HfC (rock salt): setting the surface energy by thickness of a film with (110) faces

Sought here is the thickness of a film with (110) faces that gives HfC (rock salt) a surface energy of 3.989 J/m² within 0.005 J/m². The values come from LDA in GPAW 26.7.0. Sampling is restricted to 6.5, 8.1, 9.7 and 11.3 Å, with nothing in between.

First run: 11.3 Å, giving 4.087 J/m².
Too high: that was the outcome of the first run, made at the end of the available range. With the search now confined to one side, 8.1 Å is tried next and gives 4.081 J/m².
Since the last step fell short, the next run goes further, to 6.5 Å, and gives 3.986 J/m².
The target of 3.989 J/m² is met within the tolerance, and the search is complete after three runs.